Tuning the band gap of GaIn3O6 (R3) through the share of In replaced by Sc

At which share of In replaced by Sc does the band gap of GaIn3O6 (R3) come to 1.2 eV, within 0.2 eV? This is determined here by calculations with PBEsol, carried out in VASP. Only the settings 0, 33.3, 66.7 and 100 % were available for the runs.

The search begins at 100 %, with a result of 4.3 eV.

The opening run sat at one end of the available settings, and the value it produced was too high. The remaining candidates all lie on one side, so 66.7 % comes next. Its result is 3.2 eV.

From the last two runs, a linear estimate puts the target at about 6 %. The closest setting available is 0 %, and there the result is 1.3 eV.

That value is close enough to the target of 1.2 eV, and no further runs are needed.